Among 12 crystals of space group P4/mmm, one with an elastic constant C13 of 92.64 GPa, within 6.00 GPa, was sought. Each candidate was calculated in turn with PET-OMAD-S in UPET. Earlier calculations had already given the volume per atom for every candidate, as shown in the following table.

```
candidate,volume per atom (Å³)
Ta3NbC4,10.96
VWSi2Ge2,13.75
MgZnSe2,19.29
TiGa2Ag,15.57
TaCu,14.50
Li2GaPb,18.50
TiTa3C4,10.71
AlRh2W,13.78
ZnAgPt6,14.89
Co2IrSi3,11.31
MgHgS2,19.03
HfTa3C4,11.21
```

The choice of the next candidate was guided by earlier results for crystals of space group P4/mmm: in these, a larger volume per atom was mostly found together with a lower elastic constant C13. The search began with Ta3NbC4, whose elastic constant C13 came out as 130.46 GPa. This was too high, so a crystal with a larger volume per atom came next: VWSi2Ge2, with a volume per atom of 13.75 Å³. It gave 95.56 GPa. The value was within the tolerance, so this crystal was taken as the result of the search.